The question is at what biaxial strain in the (100) plane the mean nearest-neighbour distance of NbAl3Mo4 (P4/mmm) reaches 2.6486 Å, to within 0.0020 Å. It is answered by calculations with PET-OMat-S in UPET 0.3.1. We can run at -1.5, -1, -0.5 and 0 % and at no other settings.

The first run, at 0 %, gives 2.6540 Å. Current result too high. Physically, stretching a crystal usually moves its atoms apart. That points towards -0.5 %, which returns 2.6440 Å. Neither -0.5 % nor 0 % is close enough, although 2.6486 Å lies between their results and no setting exists in between. The nearer of the two is -0.5 %, at 2.6440 Å. A linear estimate gives roughly -0.27 % for the target.